# Choosing the share of Na replaced by Mg that gives Na (hcp) its target entropy at 298 K

Task: determine the share of Na replaced by Mg for which the entropy at 298 K of Na (hcp) equals 31.0 J/(K·mol of atoms) to within 0.8 J/(K·mol of atoms), using PET-OMAD-S calculations in UPET. Calculations can only be run at the following settings: 0, 16.7, 83.3 and 100 %.

Starting at 0 %, the calculation gives 47.4 J/(K·mol of atoms). The first run, at the outermost setting, gave a value that is too high. With that, the search can only move in one direction. Next comes 16.7 %, with a result of 44.5 J/(K·mol of atoms). A linear estimate from the last two runs puts the target near 94 %. We take the closest setting, 100 %, and obtain 31.4 J/(K·mol of atoms). That is close enough to the target, so we stop here.